Biaxial strain in the (001) plane as a means to set the mean nearest-neighbour distance of Bi3As5Te6 (Pm)

The question is at which biaxial strain in the (001) plane the mean nearest-neighbour distance of Bi3As5Te6 (Pm) reaches 2.7623 Å, within 0.0010 Å. Calculations with r2SCAN in VASP answer it. The available runs are limited to -2, -1, 0, +1 and +2 %.

The search starts at +1 %. This gives 2.7845 Å.
So far the value is too high. It is known that stretching a crystal usually moves its atoms apart. The search therefore moves to -1 %, which gives 2.7717 Å.
A straight line through the last two points crosses the target at about -2.5 %. The run at -2 %, the nearest setting, gives 2.7622 Å.
This is within the tolerance. The search ends here.

The table that follows summarises the runs. Their order is the order of calculation.

```
strain (%)  mean nearest-neighbour distance (Å)
1                                        2.7845
-1                                       2.7717
-2                                       2.7622
```